Which biaxial strain in the (0001) plane gives MoN (NiAs type) a mean nearest-neighbour distance of 2.1622 Å, within 0.0006 Å? Runs with PET-OMAD-S in UPET 0.3.1 are used to find it. Runs are available only at -1, -0.5, 0, +0.5 and +1 %.

The first run, at 0 %, gives 2.1589 Å. The last result was too low. The next setting was chosen on the side indicated by a known effect. That effect is that stretching a crystal usually moves its atoms apart. With +0.5 %, the value is 2.1620 Å. The target of 2.1622 Å is reached within the tolerance. The search ends here after two runs.